# Search among crystals that contain silicon for a given bulk modulus

One candidate at a time, SevenNet-l3i5 calculations in SevenNet 0.13.0 give the bulk modulus of 15 crystals that contain silicon, until one reaches 130.42 GPa within 6.00 GPa. From earlier calculations, the candidates have the following volumes per atom.

| candidate | volume per atom (Å³) |
|---|---|
| Mg3Al2Si3N8 (Pm) | 10.8 |
| HfTiSiC (R3m) | 14.3 |
| Ni3PtSi3Ge (Pm) | 13.3 |
| TaReSi2Pb2 (C2/m) | 18.2 |
| Sr3Si2Sb4 (C2/c) | 32.7 |
| Si9Sn7 (R3m) | 26.8 |
| Na2SiO3 (Cmc2_1) | 13.3 |
| HfTiSi4 (Amm2) | 15.3 |
| SiGe (Cm) | 22.0 |
| LaYSi2O7 (C2/c) | 14.2 |
| Ni3Si (Cu3Au type) | 10.7 |
| Si5Sn7 (P3m1) | 28.9 |
| Ti2Co2NiSi4 (P3m1) | 14.1 |
| ZrSiO4 (Cmmm) | 10.7 |
| ZrSiN2O (Cc) | 15.7 |

For crystals that contain silicon, earlier results show that a larger volume per atom mostly goes with a lower bulk modulus, and the choice of candidates follows this.

First, Si5Sn7 is calculated: 53.33 GPa.

The result is too low. Next is SiGe, whose volume per atom is smaller (22.0 Å³), giving 78.45 GPa.

To raise the result, ZrSiN2O is chosen for its smaller volume per atom of 15.7 Å³. It gives 139.36 GPa.

The value is above the target. A candidate with a larger volume per atom, TaReSi2Pb2 at 18.2 Å³, gives 128.70 GPa.

The result meets the target of 130.42 GPa within tolerance, and the search ends with this crystal after four runs.